## Setting the film height of Nb5S8 (single layer) with the biaxial strain in its plane: a worked example

In this example we search for a value of the biaxial strain in its plane. At that value, the film height of Nb5S8 (single layer) should be 9.303 Å, give or take 0.010 Å. We use PET-OMAD-S in UPET for every run. Only the following settings can be chosen for a run: 0, +0.8, +1.6 and +3.2 %.

The first run is at +0.8 %. It gives 9.470 Å. We are too high. A single run cannot show the right direction. The second run, at +3.2 %, gives 9.302 Å. That is what we wanted. The target of 9.303 Å is reached within the tolerance, and the search ends after two runs.